Runs with r2SCAN in the unnamed code are used to pin down the share of In replaced by Ga at which the mean nearest-neighbour distance of InP (zinc blende) equals 2.45 Å, to within 0.01 Å. The set-up allows 0, 25, 50, 75 and 100 % only, so any answer has to come from one of these.

A first calculation at 75 % comes out at 2.40 Å.

The result falls short of the target, but one run alone says nothing about the direction, so 50 % is tried next and gives 2.43 Å.

On a straight line through the last two results, the target would lie at about 33 %. The nearest setting to hand is 25 %. It gives 2.45 Å.

This meets the target of 2.45 Å to within the tolerance, and the search ends.